At which share of Ti replaced by Hf does the density of TiB2 (P6/mmm) reach 6.9 g/cm³, within 0.3 g/cm³? Calculations with PET-OMAD-S in UPET answer this. Runs could be performed at 0, 33.3, 66.7 and 100 % and at no other settings.

A first calculation at 0 % gives 4.6 g/cm³.

With the first run placed at the extreme end of the range and its result too low, the search could only move in one direction. 66.7 % was therefore tried next, giving 9.3 g/cm³.

Drawing a straight line through the last two results puts the target near 33 %, so the next run is at 33.3 %, the closest setting available. It gives 7.0 g/cm³.

The result falls within the tolerance, which concluded the search.